This section records a search among 9 crystals with the cubic perovskite structure for one with a longitudinal speed of sound of 3.314 km/s, within 0.200 km/s. Each candidate was calculated in turn with rev-vdW-DF2 in CP2K 2026.2. The following table shows, for every candidate, the volume per atom known from earlier calculations.

| candidate | volume per atom (Å³) |
|---|---|
| RbCdBr3 | 33.675 |
| SrGeO3 | 11.565 |
| BaGeO3 | 12.771 |
| SrSnO3 | 14.001 |
| SrHfO3 | 13.877 |
| CaGeO3 | 10.885 |
| SrTaO3 | 13.087 |
| SrZrO3 | 14.493 |
| CsCdBr3 | 34.335 |

I relied on a trend seen in earlier results for crystals with the cubic perovskite structure: where the volume per atom is larger, the longitudinal speed of sound mostly falls.

1. My first calculation was for BaGeO3. The result is 6.456 km/s.
2. Too high, so I looked for a larger volume per atom and took RbCdBr3 (33.675 Å³). The result is 3.245 km/s.

I therefore take this crystal as the answer to the search, after two runs in total.